Wanted is the share of Al replaced by Si at which the lattice parameter a of Al2PN (R3m) comes to 3.4439 Å, give or take 0.0020 Å. The answer comes from calculations with PBE in VASP. Runs are possible only at 0, 7.14, 12.5 and 25 %.

The search begins at 7.14 %, which gives 3.4725 Å. The result is too high, and one run cannot show the direction. So the next run is at 12.5 %, which gives 3.4602 Å. A linear estimate from the last two runs puts the target at about 19.6 %. The closest setting on offer is 25 %. It gives 3.4442 Å. The result is close enough to the target. No further runs are needed.